The aim here is to find the strain along [0001] under uniaxial stress at which GaInAsN (R3m) has a transverse strain of 0.387 %, give or take 0.050 %. Each run uses SevenNet-l3i5 in SevenNet. Runs can be done only at -2, -1, +1 and +2 %, and at no other settings.

Run one is at -1 % and comes out at 0.242 %.

The value so far is too low. Since a crystal that is stretched in one direction usually shrinks across it, the next run uses -2 %, which gives 0.496 %. The search ends without a match. The target of 0.387 % falls between the results for the neighbouring settings -2 % and -1 %, and both miss the tolerance. -2 % comes closest with 0.496 %. Interpolating linearly puts the target at roughly -1.6 %.